At what strain along [110] under uniaxial stress does the transverse strain of CuS (P4_2/mmc) reach 1.54 %, to within 0.20 %? In this example we answer that question with PBE+D4 calculations in CP2K. Runs are possible at -3, -1.5, +1.5 and +3 %, and at no other settings in between or beyond these.

Our first calculation is at +1.5 %. The result is -0.78 %. With the value currently too low, we can use the fact that a crystal that is stretched in one direction usually shrinks across it. This points us to -1.5 %, which gives 0.75 %.

A linear estimate from the last two runs points to about -3.0 %. The nearest setting we can use is -3 %, and it gives 1.49 %. That is close enough to the target of 1.54 %, and we can stop.